To identify which of 13 crystals that contain nickel has a density of 5.533 g/cm³ within 0.200 g/cm³, we calculate the candidates one at a time with PET-OMat-S in UPET 0.3.1.

The following table gives the mean atomic mass of each candidate, available before the search.

| candidate | mean atomic mass (u) |
|---|---|
| Fe3NiB4 (Pm) | 34 |
| Al5CoNi2Pt2 (C2/m) | 70 |
| Al4CoNiPt2 (I4mm) | 77 |
| CoNi4Pt3Si8 (Pm) | 69 |
| Ni2W3 (Immm) | 134 |
| TiNiSi4 (F222) | 36 |
| In4NiPd (P4/mmm) | 104 |
| Co3Ni2Pd3 (Pmm2) | 77 |
| Co2NiRu3 (Cmmm) | 80 |
| Al4NiRu (R-3m) | 45 |
| Ti3TaAl6Ni2 (P2/m) | 50 |
| MnFeNi2Ge2 (P-6m2) | 62 |
| TaNbNi6 (P4/mmm) | 78 |

We rely on earlier results for crystals that contain nickel, in which a higher mean atomic mass mostly accompanies a higher density, to select among the candidates.

1. We start with CoNi4Pt3Si8, whose density comes out at 8.574 g/cm³.
2. This is too high, so we turn to a crystal with a lower mean atomic mass: Al4NiRu, with 45 u, gives 4.608 g/cm³.
3. A linear estimate from the last two points suggests a mean atomic mass near 51 u. The closest remaining candidate is Ti3TaAl6Ni2, at 50 u, giving 5.581 g/cm³.

This crystal meets the requirement, and no further candidates need checking.